This entry seeks, among 10 crystals that contain gallium, one with a bulk modulus of 49.2 GPa, within 4.0 GPa. The bulk modulus is calculated for one candidate at a time with MACE-MPA-0 in MACE 0.3.16. Known values of the formation energy from earlier calculations are collected for all candidates here.

```
candidate             formation energy (eV/atom)
Ga2In3AsP4 (R3m)                         -0.2750
GdGa3O6 (Cm)                             -2.3448
AlGaIn2Se6 (R3)                          -0.5075
ZnAlGa3CdO8 (R3m)                        -2.0528
Y2Ga5In (I4/mmm)                         -0.5075
GaAs (wurtzite)                          -0.3514
Ga2Pt (antifluorite)                     -0.6035
AlGaIn2N4 (P-42m)                        -0.4251
ScAl4Ga2InO12 (P1)                       -2.7193
Ga3In2Sb2As3 (Cm)                        -0.2224
```

For crystals that contain gallium, earlier results show that the bulk modulus is mostly lower where the formation energy is higher. This rule guides which candidate comes next.

1. A first calculation, for GaAs, yields 65.8 GPa.
2. With the result too high, Ga3In2Sb2As3 is chosen for its higher formation energy of -0.2224 eV/atom. It returns 49.6 GPa.

Here the crystal that was looked for is found, and no further candidates are needed.